### Finding the pressure that gives AlCuO2 (R-3m) the wanted band gap

The goal is a band gap of 3.395 eV for AlCuO2 (R-3m), with a tolerance of 0.007 eV, and the setting we vary is the pressure. Each run is a GLLB-SC calculation in GPAW 26.7.0. We took the structures as relaxed with PBEsol and then ran the calculations on them. We can only run the calculation at a fixed set of settings, namely 0, 2, 4, 6 and 8 GPa.

We start at 4 GPa and get 3.465 eV. That's too high, but one run doesn't tell us which way to go, so we try 2 GPa next. It gives 3.428 eV.

If we draw a straight line through the last two runs, it reaches the target at about 0.2 GPa. The nearest setting we can use is 0 GPa, and that gives 3.391 eV. That is within the tolerance, so the search ends here, after three runs.

Putting it all together, this table shows each run in the sequence we did them.

```json
[
  {"pressure (GPa)": 4, "band gap (eV)": 3.465},
  {"pressure (GPa)": 2, "band gap (eV)": 3.428},
  {"pressure (GPa)": 0, "band gap (eV)": 3.391}
]
```